The runs below search 10 crystals that contain cadmium for one with a minimum optical phonon frequency of 29.5 cm⁻¹, within 3.0 cm⁻¹. Candidates are taken in turn, and each is calculated with PBEsol in VASP. Earlier calculations supply the bulk modulus of the candidates, and the table below gathers these values.

```
candidate   structure  bulk modulus (GPa)
ZnCdW2O8           P2               139.1
CdCuO2          P-4m2               130.6
Zn2CdTe3       P6_3mc                46.5
BaCdF4           R-3m                79.4
La2MnCdO6         R-3               145.1
ZnCd2TeS2        P3m1                54.5
CdPbTe2        Pmn2_1                15.0
SrCd2Si2       I4/mmm                61.3
ZnCd2HgSe4      P-4m2                55.0
Al2Cd       CdI2 type                72.9
```

The choice of candidates followed a trend seen in earlier results for crystals that contain cadmium, where a higher bulk modulus mostly comes with a higher minimum optical phonon frequency.

A first calculation, for Al2Cd, returns 60.2 cm⁻¹.

The result is too high. A crystal with a lower bulk modulus is chosen next, namely Zn2CdTe3, with 46.5 GPa, and the calculation gives 21.5 cm⁻¹.

According to a linear estimate based on the last two results, a bulk modulus of about 52.0 GPa should meet the target. Of the remaining candidates, ZnCd2TeS2 lies closest at 54.5 GPa, and the calculation returns 29.3 cm⁻¹.

This crystal is therefore the one the search was looking for, found after three runs.